For BaSrTiNbO6 (P4mm), the question is which biaxial strain in the (001) plane brings the strain normal to the plane to 1.55 % within 0.10 %. Calculations with PBEsol in VASP 6.6.1 were used to find out. The calculations were limited to the settings -2.4, -1.2, +1.2 and +2.4 %. Any answer therefore refers to one of these values rather than to a point in between.

The search began with a run at +1.2 %, giving -0.66 %. It is known that a crystal that is stretched in a plane usually gets thinner across it. As the result up to this point was too low, this pointed towards -1.2 %, which gave 0.73 %. A straight line through the last two runs reaches the target at about -2.6 %. The nearest available setting is -2.4 %, which gives 1.52 %. This is close enough to 1.55 % to meet the tolerance, and so the search ended.